Calculations with optB88-vdW in SIESTA are used to determine the thickness of a film with (100) faces at which the ionisation energy of Si2CN4 (Aea2) equals 6.565 eV, within 0.009 eV. Before the values were computed, the structures were relaxed with PBE. Only a limited set of settings is available for the calculations, namely 5.5, 8.3, 11.1 and 13.8 Å.

A starting value of 6.750 eV is obtained at 13.8 Å. A result that is too high was obtained at the extreme setting used first. Hence only the settings on the remaining side need be considered. With 8.3 Å, the value 6.664 eV is found.

The last step went in the right direction but not far enough, so the setting is moved further, to 5.5 Å. This gives 6.564 eV. The required value, 6.565 eV, is reproduced within the tolerance, and the search is concluded.